Search over biaxial strain in the (110) plane for a wanted density of Zr3Au (Pm-3n)

Calculations with PBE in the unnamed plane-wave code were used to find the biaxial strain in the (110) plane at which Zr3Au (Pm-3n) has a density of 9.086 g/cm³, within 0.020 g/cm³. Runs can only be carried out at the following settings: -2, -1, 0, +1 and +2 %.

The first run, at 0 %, gave 9.275 g/cm³.

Because the result so far was too high and stretching a crystal usually lowers its density, +2 % was chosen next. It gave 9.081 g/cm³.

This lies within the tolerance, and the search was stopped after two runs.

An interpolation between the runs places exactly 9.086 g/cm³ at about +1.95 %.